**Searching for a wanted band gap across crystals of three elements**

Which of these 12 crystals of three elements has a band gap of 1.6 eV, to within 0.2 eV? To find out, we calculate the band gap for one candidate at a time, using PBEsol+SOC in the unnamed plane-wave code.

The table below lists the mean atomic mass of each candidate, which is already known:

```
candidate         structure  mean atomic mass (u)
Na3SbSe4              I-43m                 63.33
CsSnI3     cubic perovskite                126.46
PbTiO3     cubic perovskite                 60.61
SrHfO3     cubic perovskite                 62.82
CsPbI3     cubic perovskite                144.16
TlCdF3     cubic perovskite                 74.76
BaBrF                P4/nmm                 78.74
CsHgCl3    cubic perovskite                 87.97
BaLiF3     cubic perovskite                 40.25
BiClO                P4/nmm                 86.81
LiInTe2        chalcopyrite                 94.24
LaAlO3     cubic perovskite                 42.78
```

Among crystals of three elements, a higher mean atomic mass mostly goes together with a smaller band gap, as earlier results show. This gives us a useful hint for choosing the next candidate.

Our first choice is LiInTe2, and the calculation gives 1.2 eV. Too low, so next comes CsHgCl3 with a lower mean atomic mass of 87.97 u, giving 0.0 eV. The result for CsHgCl3 moved away from the target, against the rule of thumb. So the mean atomic mass is not all that matters here. We continue the search. Since the value is too low, a crystal with a lower mean atomic mass is chosen next. This is Na3SbSe4, with 63.33 u, and it gives 1.1 eV. Joining the last two results with a straight line points to a mean atomic mass near 52.13 u. We choose PbTiO3, whose mean atomic mass of 60.61 u is closest, and get 1.5 eV. Because this result is within the tolerance, this crystal is the one we were looking for.